The aim is to find which of 12 crystals with the half-Heusler structure has a maximum zone-centre phonon frequency without LO shift of 189 cm⁻¹, to within 10 cm⁻¹. The maximum zone-centre phonon frequency without LO shift is calculated with PBE in GPAW, one candidate at a time.

Each candidate is listed below together with its mean atomic mass, which is already known.

| candidate | mean atomic mass (u) |
|---|---|
| TiNiSn | 75.09 |
| TaFeSb | 119.52 |
| MnAgSi | 63.63 |
| LiMgAl | 19.41 |
| LiScSn | 56.87 |
| YHF | 36.30 |
| MnPdSb | 94.37 |
| CoMoSi | 60.99 |
| AlNiCu | 49.74 |
| LiMgSb | 51.00 |
| YPtBi | 164.32 |
| PtMoSi | 106.37 |

Among crystals with the half-Heusler structure, a higher mean atomic mass has mostly gone with a lower maximum zone-centre phonon frequency without LO shift in earlier results, and the choice of candidates is guided by this.

First, LiMgSb is calculated, giving a maximum zone-centre phonon frequency without LO shift of 388 cm⁻¹. The value is too high. A crystal with a higher mean atomic mass is taken next, MnPdSb (94.37 u), and gives 185 cm⁻¹. Being within the tolerance, this crystal satisfies the search, and no further candidates are examined.